The task is to find the biaxial strain in the (001) plane for which the birefringence of GaAlN2 (P4/mmm) equals -0.0136, allowing 0.0030. Runs are done with PBEsol in VASP 6.6.1. The available settings are -1.6, -0.8, 0 and +0.8 %. No runs are possible between or beyond them.

Began at 0 % and got 0.0043.

The value is too high, but a single run gives no direction. Tried +0.8 % next and got -0.0145. Inside the tolerance, so search finished. Total: two runs.